**Ba2TiSnO6 (P4/mmm): minimum direct gap against biaxial strain in the (001) plane**

Runs with PBEsol in VASP are used to find the biaxial strain in the (001) plane at which Ba2TiSnO6 (P4/mmm) reaches a minimum direct gap of 2.03 eV. A deviation of up to 0.01 eV is accepted. Runs are possible only at -1.2, 0, +1.2 and +2.4 %.

The search begins with a run at -1.2 %, which gives 2.10 eV. The first run at an extreme setting gave a value that was too high. This leaves settings on one side only. We therefore try +1.2 %. The result is 2.03 eV. This falls within the tolerance of the target value, 2.03 eV. The search ends after two runs.